Among 10 crystals of space group P4/mmm, we seek one whose density is 7.267 g/cm³, within 0.300 g/cm³. Calculations with PBEsol in CP2K 2026.2 check the candidates one at a time. The mean atomic mass of every candidate is already known. The table lists it.

| candidate | mean atomic mass (u) |
|---|---|
| Al3Co | 35.0 |
| AlW | 105.4 |
| Ca2SO | 32.1 |
| SrCa2AsBr3 | 68.9 |
| Ba2ZrPbO6 | 66.9 |
| CeSnO4 | 53.8 |
| TiNbAl2 | 48.7 |
| TiCo2Ir | 89.5 |
| Mg2ZnHgO4 | 47.3 |
| Rb2PdCl4 | 59.9 |

For crystals of space group P4/mmm, earlier results point one way. When the mean atomic mass is higher, the density is mostly higher too. That helps decide which candidate to try. The first candidate is TiNbAl2. Its density comes out at 4.966 g/cm³. To bring the value up, we need a higher mean atomic mass. Ba2ZrPbO6 has 66.9 u and gives 7.123 g/cm³. The result is within the tolerance of the target value. This crystal is the answer.